### Finding the strain along [001] under uniaxial stress that gives ZrHfO4 (P-4m2) the desired band gap

At which strain along [001] under uniaxial stress does the band gap of ZrHfO4 (P-4m2) come to 4.15 eV, within 0.01 eV? The question was answered with PBEsol calculations carried out in FLEUR MaX-R8.1. The calculations start from structures that had already been relaxed with PBE. Runs are available at -1.5, -1, -0.5 and 0 % and at no other settings, which means the setting in question can only be one of these.

A first calculation at 0 % yields 4.19 eV. The first run sat at one end of the available settings, and its value came out too high. That left settings on one side only, so the search moved to -1 %, which gave 4.10 eV. A linear estimate from the last two results places the target near -0.44 %. The closest setting available is -0.5 %, where the value is 4.15 eV. The result is within the tolerance of the target, which concludes the search.

The table below lists every run described above, in the order in which it was carried out.

<table>
<tr><th>strain (%)</th><th>band gap (eV)</th></tr>
<tr><td>0</td><td>4.19</td></tr>
<tr><td>-1</td><td>4.10</td></tr>
<tr><td>-0.5</td><td>4.15</td></tr>
</table>